## Finding the biaxial strain in the (0001) plane that gives MnSnN2 (P3m1) the wanted volume per atom

I looked for the biaxial strain in the (0001) plane that brings the volume per atom of MnSnN2 (P3m1) to 15.086 Å³, within 0.040 Å³, using rev-vdW-DF2 in VASP. We can only run at -1.5, -0.75, 0, +0.75 and +1.5 %, which means the closest match among those is the best we can report.

I started at 0 % and got 14.717 Å³. The current value is too low, and stretching a crystal usually gives it more volume. That makes +0.75 % the sensible next step. It gave 14.901 Å³.

A straight line through the last two runs hits the target at about +1.50 %. The nearest setting available is +1.5 %, which gives 15.089 Å³. That's within the tolerance, so the search is done.